The share of Ge replaced by Si is varied until the lattice parameter c of GeO2 (Pbcn) comes to 4.5022 Å, within 0.0100 Å. The runs use PBEsol in VASP 6.6.1. The available settings are 0, 25, 50, 75 and 100 %, and no others can be run.

Starting at 50 %, the calculation gives 4.6524 Å. This is above the target, and one run cannot tell which way to move. A second run at 0 % gives 4.7921 Å. The last step went the wrong way. The next run is on the other side, at 100 %, and gives 4.5006 Å. That meets the target within the tolerance, so the search finishes with three runs.